The task: find the biaxial strain in the (001) plane at which CoNi4Si10 (I4/mmm) has a mean nearest-neighbour distance of 2.335 Å, give or take 0.001 Å. Each trial is a MACE-MPA-0 calculation run in MACE 0.3.16. The available settings are limited to -0.5, 0, +0.5 and +1 %.

As a starting point we take 0 %, which gives 2.338 Å. With the result too high, we use a piece of physics: stretching a crystal usually moves its atoms apart. That puts the next setting at -0.5 %, and the calculation gives 2.335 Å. The result falls within the tolerance, so the search is finished after two runs.